Screening films that contain cadmium for a specified ionisation energy

Among 8 films that contain cadmium, an ionisation energy of 8.0 eV, within 0.1 eV, is sought. Each candidate is calculated in turn with r2SCAN+D3(BJ) in the unnamed plane-wave code. Earlier calculations give the band gap for each candidate, as follows.

```
candidate        crystal structure    film  band gap (eV)
CdCN2(11-20)                  R-3m  15.9 Å            2.5
ZnCd2Se2S(100)               I-4m2   6.3 Å            2.0
Zn4CdTe4Se(100)               Imm2   6.4 Å            2.0
CdSO4(100)                  Pmn2_1   9.8 Å            3.6
BaCdPF(100)                 P4/nmm   8.7 Å            1.4
ScInCdO4(11-20)                R3m   8.5 Å            2.0
CdF2(110)                 fluorite  15.2 Å            3.6
ZnCdSeS(11-20)                 R3m  12.0 Å            1.9
```

Earlier results for films that contain cadmium show that a larger band gap mostly goes with a higher ionisation energy. This guides the choice of candidates.

The first candidate is BaCdPF(100), with an ionisation energy of 3.7 eV. The result lies below the target, so CdSO4(100) is tried next, as its band gap is larger (3.6 eV). It gives 7.9 eV. This meets the target within the tolerance, so the search ends here with this crystal.